For TiNbCN (Cm), the aim is to find the biaxial strain in the (001) plane at which the in-plane stress comes to 8.92 GPa, within 0.90 GPa, using PBEsol calculations in VASP. Within this work, runs are possible at -1.5, -0.75, +0.75 and +1.5 % and at no other settings.

At -0.75 %, the first run yields -4.50 GPa. It is known that more stretching needs more tensile stress. With the present value too low, the next run therefore uses +1.5 %, which yields 8.37 GPa. This is within the tolerance, so the search ends here.